To find out which pressure gives Y3Si6N11 (P4bm) a lattice parameter c of 4.7870 Å, within 0.0060 Å, we carry out a series of r2SCAN calculations in VASP. Calculations are available only at the following settings: 0, 3, 6, 9 and 12 GPa.

A first calculation at 0 GPa yields 4.8493 Å. The value so far is too high. Since pressure usually shortens the lattice parameters, the next setting to try is 3 GPa, which gives 4.8160 Å. Drawing a straight line through the two most recent results, the target lies at roughly 5.6 GPa. At the nearest setting, 6 GPa, the result is 4.7835 Å. This is close enough to 4.7870 Å to end the search, which took three runs in total.